This section determines the pressure that gives CdSnO2 (P4mm) a band gap of 0.41 eV, within 0.01 eV, from PBEsol calculations in Elk 10.4.9. A preceding relaxation with PBE+D3(BJ) provides the crystal structures used here. The available settings are limited to 0, 0.5, 1 and 2 GPa.

Our starting point is 0 GPa, with a result of 0.47 eV.

Since the first run starts from the edge of the range and gives too high a value, the search can only move one way. The run with 0.5 GPa follows and gives 0.42 eV.

The search therefore ends after two runs, since the result falls within the tolerance.